Finding the biaxial strain in the (001) plane that gives Mn6PdRuN2 (P4/mmm) a target volume per atom

For Mn6PdRuN2 (P4/mmm), we look for the biaxial strain in the (001) plane that gives a volume per atom of 11.624 Å³ within 0.030 Å³, using SevenNet-0 calculations in SevenNet. Runs are possible only at -0.75, 0, +0.75 and +1.5 %, and the search therefore stays within this set.

We start at +0.75 % and obtain 11.439 Å³. So far the value is too low. We know that stretching a crystal usually gives it more volume. The next run therefore uses +1.5 % and returns 11.615 Å³. This lies within the tolerance, and the search ends after two runs.